# Mean nearest-neighbour distance of Rb2ClF (Pma2) as a function of strain along [100] under uniaxial stress

Problem: at which strain along [100] under uniaxial stress does the mean nearest-neighbour distance of Rb2ClF (Pma2) reach 2.845 Å, within 0.001 Å? Calculations with PET-OMat-S in UPET answer this. Admissible settings: -1.5, -1, -0.5 and 0 %. No intermediate values can be computed.

The search begins at 0 %, where the value is 2.855 Å.

The last result is too high, and stretching a crystal usually moves its atoms apart. Accordingly, -0.5 % is tried next. It yields 2.849 Å.

The linear estimate from the last two runs is about -0.83 %. The next run is at the nearest setting, -1 %, and gives 2.845 Å.

The tolerance is met, so no further run is needed.